# Identification of a crystal with a given formation energy among crystals of space group C2/m

Calculations with PBEsol in Quantum ESPRESSO 7.5 are used to find, among 15 crystals of space group C2/m, one with a formation energy of -0.6320 eV/atom within 0.1000 eV/atom. Each calculation treats a single candidate. The following table lists the candidates together with their volume per atom, taken from earlier calculations.

\begin{tabular}{lr}
\hline
candidate & volume per atom (Å³) \\
\hline
Cu2P2S7 & 19.9 \\
Ge6TeSe5 & 22.2 \\
Ga2InCu3O6 & 11.7 \\
HfSi2Ge4SnO16 & 9.7 \\
Ti2SiGe & 14.9 \\
Y6ScAlN8 & 13.2 \\
Ba2Ca5 & 45.2 \\
YAl2InN4 & 10.8 \\
Sr2ScRuO6 & 12.5 \\
HgN2 & 25.0 \\
Pd4SiGe & 15.6 \\
ZnSnO3 & 12.8 \\
Cu3AuSn4 & 19.3 \\
Ti2NbVN4 & 9.4 \\
VO2 & 11.1 \\
\hline
\end{tabular}

Earlier results for crystals of space group C2/m show that those with a larger volume per atom mostly have a higher formation energy. This guides the choice of the next candidate.

The first calculation, for HgN2, yields a formation energy of 0.1074 eV/atom. This is too high, so a crystal with a smaller volume per atom is taken next: Cu2P2S7, with a volume per atom of 19.9 Å³. It gives -0.0105 eV/atom. The value lies above the target. Choosing a smaller volume per atom, the next candidate is Y6ScAlN8 at 13.2 Å³, giving -1.7324 eV/atom. A straight line through the two latest results reaches the target at a volume per atom near 17.5 Å³. With 19.3 Å³, Cu3AuSn4 is the nearest remaining candidate and gives -0.1056 eV/atom. A straight line through the last two results places the target at a volume per atom of about 17.3 Å³. Of the remaining candidates, Pd4SiGe comes nearest (15.6 Å³), and it gives -0.5649 eV/atom. With -0.5649 eV/atom, Pd4SiGe satisfies the target, and the search is complete after five runs.